# Locating a crystal of a given volume per atom among crystals that contain arsenic

We ask which of 11 crystals that contain arsenic has a volume per atom of 22.26 Å³, within 0.20 Å³, and calculate the volume per atom one candidate at a time with PET-OMAD-S+D3(BJ) in UPET 0.3.1.

For every candidate, we know the mean atomic mass in advance, as the table shows.

```
candidate,mean atomic mass (u)
Al2InSbAs2 (Imm2),73
AlInSbAs (Pmm2),85
Al3As2P (P3m1),44
Al2AsP (Cm),40
Al3InAs2P2 (Fmm2),51
Al5As2P3 (R3m),38
AlGa2In3As6 (P-4m2),80
NaLi2As (Heusler),28
In2AsP (R3m),84
AlGa2InAs4 (P-4m2),73
AlGa2As3 (I-4m2),65
```

Earlier results for crystals that contain arsenic show that those with a higher mean atomic mass mostly have a larger volume per atom. This guides the choice of candidates.

The search starts with AlGa2InAs4 and yields 23.36 Å³. Since the value lies above the target, we choose a lower mean atomic mass and calculate AlGa2As3 (65 u), which gives 22.10 Å³. This crystal meets 22.26 Å³, and the search concludes.